Runs with PBEsol in the unnamed code were carried out on Li4TiCO6 (C2) to find the biaxial strain in the (001) plane that gives a volume per atom of 9.74 Å³, within 0.01 Å³. Calculations can be carried out only at the following settings: -3, -2, -1 and 0 %.

A first run was made at -1 %, giving 9.83 Å³. With the value so far being too high, the search is moved towards -3 %, because stretching a crystal usually gives it more volume. This run gives 9.74 Å³. A value of 9.74 Å³, obtained at -3 %, meets the target of 9.74 Å³, so no further runs were needed after two runs.